# Tuning the mean nearest-neighbour distance of MgZnSi2O6 (Cm) by biaxial strain in the (100) plane

Calculations (LDA, SIESTA) are used to find at which biaxial strain in the (100) plane the mean nearest-neighbour distance of MgZnSi2O6 (Cm) equals 1.7025 Å, to within 0.0005 Å. The available settings are limited to 0, +0.5, +1 and +1.5 %.

A first run at +0.5 % gives 1.6960 Å. The value so far is too low. Since stretching a crystal usually moves its atoms apart, the next setting was taken on the side this indicates: +1 %, which gave 1.6993 Å. A straight line through the last two runs reaches the target at about +1.48 %. The nearest available setting, +1.5 %, gives 1.7027 Å. This is within the tolerance, and the search ends.